Target: a formation energy of −0.4921 eV/atom, within 0.0400 eV/atom, among 11 crystals of space group P4/mmm that contain selenium. Calculations run one candidate at a time, with PBE in VASP. Each candidate and its mean nearest-neighbour distance, computed earlier:

| candidate | mean nearest-neighbour distance (Å) |
|---|---|
| LaTiSeO2 | 2.295 |
| GaTlSeS | 2.812 |
| KLaHf2Se6 | 2.799 |
| KHf2BiSe6 | 2.788 |
| Sr2TiBiSe6 | 2.770 |
| NaInSe | 2.829 |
| Sr2TiNbSe6 | 2.714 |
| InTlSeS | 2.925 |
| Ba2TaAlSe6 | 2.737 |
| AlTlSeS | 2.797 |
| NaLiAl2Se4 | 2.629 |

Among crystals of space group P4/mmm that contain selenium, a larger mean nearest-neighbour distance has mostly gone with a higher formation energy in earlier results, so that guides which candidate to try.

The first candidate is Ba2TaAlSe6. Its formation energy comes out as −1.1486 eV/atom.

Since the value is too low, InTlSeS is tried next for its larger mean nearest-neighbour distance of 2.925 Å. It gives −0.3088 eV/atom.

The last two results give a linear estimate of about 2.884 Å for the mean nearest-neighbour distance. Among the remaining crystals NaInSe is closest, at 2.829 Å. It gives −0.4652 eV/atom.

Close enough to −0.4921 eV/atom, so this crystal is the one looked for.